We are looking for a mean nearest-neighbour distance of 2.738 Å, within 0.030 Å, among 15 crystals of space group I4/mcm. The mean nearest-neighbour distance is calculated for one crystal at a time, with PBEsol in VASP.

We already know the mean atomic mass of every candidate, as listed below.

\begin{tabular}{lr}
\hline
candidate & mean atomic mass (u) \\
\hline
GeS2 & 45.58 \\
Mo5SiB2 & 66.18 \\
SrS2 & 50.58 \\
MnSn2 & 97.45 \\
W5Ge3 & 142.14 \\
TaSb2 & 141.49 \\
Al5Pt & 55.00 \\
KHF2 & 19.53 \\
SnPbO3 & 74.78 \\
Ta2Ni & 140.20 \\
Hf2Rh & 153.30 \\
VSb2 & 98.15 \\
Nb5SiB2 & 64.28 \\
AlPt3 & 153.06 \\
ZnIn2 & 98.34 \\
\hline
\end{tabular}

For crystals of space group I4/mcm, earlier results show the mean atomic mass and the mean nearest-neighbour distance mostly rising together, so a higher mean atomic mass suggests a larger mean nearest-neighbour distance. That guides our choice.

Starting with Al5Pt, we get 2.598 Å. This is too low, so a crystal with a higher mean atomic mass is chosen next: SnPbO3, with a mean atomic mass of 74.78 u. It gives 2.173 Å. This time the rule of thumb failed: SnPbO3 took us further from the target. The mean atomic mass alone does not decide the outcome. Being below the target, the result points to a higher mean atomic mass. For W5Ge3 (mean atomic mass 142.14 u), the calculation gave 2.556 Å. Since the result is too low, Hf2Rh comes next. Its mean atomic mass of 153.30 u is higher. The calculation gives 2.748 Å. That matches the target of 2.738 Å, so the search ends with this crystal.